Calculations with PBEsol, carried out in VASP, were used to determine the biaxial strain in the (100) plane at which the maximum zone-centre phonon frequency without LO shift of ZnSiAs2 (I-42d) equals 396.5 cm⁻¹ within 0.9 cm⁻¹. The search is restricted to the computed settings, namely -3, -2, -1 and 0 %.

The search begins at -2 %, where the result is 401.6 cm⁻¹. This is above the target. Since one run does not show which direction to take, a second run is made at 0 %, giving 390.2 cm⁻¹. From the last two points, a linear estimate puts the target at roughly -1.1 %. The nearest setting is -1 %, where the result is 395.9 cm⁻¹. With this result the target of 396.5 cm⁻¹ is met within the tolerance, and the search ends.